# Searching germanium-doped crystals that contain selenium for a target maximum gap near the Fermi level

The aim is to find, among 10 germanium-doped crystals that contain selenium, one with a maximum gap near the Fermi level of 0.70 eV to within 0.03 eV. Each candidate was calculated in turn with PBE+D3(BJ) in VASP. The distance to the site's neighbours of each candidate is already known from earlier calculations:

| candidate | crystal structure | defect | mean distance to neighbours (Å) |
|---|---|---|---|
| AlAsSe2S2 | P-4 | Ge-doped, cell of 24 atoms | 2.32 |
| Al4TeSeS2 | P3m1 | Ge-doped, cell of 32 atoms | 2.60 |
| Sb2Se3 | Pnma | Ge-doped, cell of 40 atoms | 2.85 |
| Sb2Te2Se | R3m | Ge-doped, cell of 35 atoms | 2.91 |
| Sn2SeS3 | P3m1 | Ge-doped, cell of 24 atoms | 2.53 |
| Al3Tl3TeSe5 | Cm | Ge-doped, cell of 36 atoms | 2.71 |
| Al2SeS | R3m | Ge-doped, cell of 28 atoms | 2.46 |
| Bi2TeSe2 | R-3m | Ge-doped, cell of 35 atoms | 2.90 |
| Al4Te2SeS | P3m1 | Ge-doped, cell of 32 atoms | 2.54 |
| Sb2TeSe2 | R-3m | Ge-doped, +3% biaxial strain in the (0001) plane, cell of 35 atoms | 2.99 |

Earlier results for germanium-doped crystals that contain selenium suggest that the maximum gap near the Fermi level is mostly smaller where the distance to the site's neighbours is larger, and the search uses this as a guide.

For Ge-doped Bi2TeSe2, the first candidate, the maximum gap near the Fermi level is 0.53 eV. That is too low, so next is a crystal with a smaller distance to the site's neighbours: Ge-doped Sb2Se3, at 2.85 Å. It gives 0.70 eV. This meets the target of 0.70 eV, so it is the crystal in question.